**Finding the strain along [0001] under uniaxial stress that gives Ga3InSeS3 (P3m1) a target minimum direct gap**

We want the minimum direct gap of Ga3InSeS3 (P3m1) to come to 0.57 eV, give or take 0.01 eV, and we look for the strain along [0001] under uniaxial stress that does this. Each run is an optB88-vdW calculation in SIESTA 5.4.2. Only -3, -2, -1 and 0 % can be chosen as settings for a run.

We start at 0 % and obtain 0.81 eV.

The first run used a setting at one end of the range, and its value came out too high. That leaves only settings on one side, so the next run uses -1 %, which gives 0.73 eV.

A straight line through the last two runs reaches the target at about -3.0 %. The nearest setting available is -3 %, and it gives 0.57 eV.

With this, we are within the tolerance of the target, and no further runs are needed.